Which of the films that contain magnesium has the wanted band gap

Here we search 11 films that contain magnesium for a band gap of 1.45 eV, allowing 0.10 eV. The calculations use PBEsol in Quantum ESPRESSO and treat one candidate at a time.

Earlier calculations provide the mean nearest-neighbour distance of every candidate, which we collect here.

| candidate | crystal structure | film | mean nearest-neighbour distance (Å) |
|---|---|---|---|
| MgS(110) | rock salt | 9.2 Å | 2.509 |
| Mg3P2(111) | Pn-3m | 13.8 Å | 2.545 |
| MgHf2O5(001) | Cmcm | 10.4 Å | 1.960 |
| Mg3ZnO4(010) | C2/m | 4.5 Å | 2.027 |
| SrMg2CO(11-20) | – | 8 Å, Sr at the surface | 2.148 |
| MgFeF4(010) | Cmmm | 10.2 Å | 1.969 |
| Mg5ZnO6(100) | C2/m | 12.7 Å | 2.100 |
| MgGeO3(001) | Pnma | 5.0 Å | 1.864 |
| MgSnO2(010) | P2_1/m | 3.5 Å | 2.003 |
| Li5Mg(11-20) | P-6m2 | 9.2 Å | 2.991 |
| Mg4InSb(11-20) | R-3m | 9.5 Å | 2.818 |

For films that contain magnesium, earlier results suggest a simple trend: the mean nearest-neighbour distance and the band gap tend to move in opposite directions, so a larger mean nearest-neighbour distance mostly means a smaller band gap. We let this trend guide the search.

1. We begin with MgHf2O5(001), which gives 3.55 eV.
2. We are above the target, and a crystal with a larger mean nearest-neighbour distance comes next: Mg3P2(111), at 2.545 Å. Its result is 1.24 eV.
3. From a linear estimate based on the last two runs, the target should lie at a mean nearest-neighbour distance near 2.492 Å. The closest candidate left is MgS(110), with 2.509 Å. Its result is 1.43 eV.

This crystal is the one we were looking for, so the search ends here.